# Mean nearest-neighbour distance of Sc2PCl3 (P4/mmm) as a function of strain along [110] under uniaxial stress

The task is to find the strain along [110] under uniaxial stress at which the mean nearest-neighbour distance of Sc2PCl3 (P4/mmm) reaches 2.505 Å, within 0.001 Å. PBEsol calculations in VASP 6.6.1 provide the answer. We can run calculations only at -1.5, 0, +1.5 and +3 %.

The search begins at 0 %, which gives 2.508 Å.

The current result is too high, and stretching a crystal usually moves its atoms apart. The search therefore tries −1.5 % next and obtains 2.505 Å.

This is close enough to 2.505 Å to meet the tolerance, so no further runs follow.